Calculations with PBE+D3(BJ) in VASP are used to find at which biaxial strain in the (001) plane the volume per atom of GaIn3TeSe3 (Pm) equals 29.42 Å³, within 0.04 Å³. Calculations are available only at -2.25, -1.5, -0.75 and 0 %.

The calculation at -2.25 %, the first in the series, gives 28.57 Å³. So far the value is too low. It is known that stretching a crystal usually gives it more volume, and this points to -1.5 % as the next setting. The calculation there gives 28.85 Å³. Drawing a straight line through the last two results puts the target near +0.03 %. The run is made at 0 %, the nearest available setting, and gives 29.40 Å³. Since the value is now within the tolerance, no further runs are needed. The search took three runs in all.